**Adjusting biaxial strain in the (0001) plane to set the volume per atom of MnBi2Te4 (R-3m)**

Calculations with rev-vdW-DF2 in VASP were used to find the biaxial strain in the (0001) plane that brings the volume per atom of MnBi2Te4 (R-3m) to 31.1 Å³ within 0.1 Å³. Within this data set, the setting takes the values -3, -1.5, 0, +1.5 and +3 % only.

At 0 %, the first calculation yields 31.5 Å³.

The result is too high. The side of the next step is fixed by the fact that stretching a crystal usually gives it more volume, and the run at -3 % gave 30.6 Å³.

From a straight line through the previous two runs, the target is expected at about -1.3 %. The next run was therefore made at -1.5 % and gives 31.1 Å³.

The deviation from the target of 31.1 Å³ is within the tolerance, and the search ends after three runs.